To find the share of Cd replaced by Zn for which the volume per atom of Cd4TeSeS2 (Pm) is 23.9 Å³ (within 0.2 Å³), I ran a series of Stillinger-Weber calculations in LAMMPS. Only 0, 37.5, 50, 75 and 100 % can be used as settings.

Starting at 50 %, I obtain 25.1 Å³. Because the result is too high and a single point gives no direction, the next run was at 37.5 %. It yields 25.7 Å³. A linear estimate from the last two points gives about 75 %, so I chose the nearest available setting, 75 %. This yields 23.9 Å³. This is within the tolerance of the target, so I stopped the search here.

Below, each run mentioned in the text appears in the order in which I performed it.

```
share replaced (%),volume per atom (Å³)
50,25.1
37.5,25.7
75,23.9
```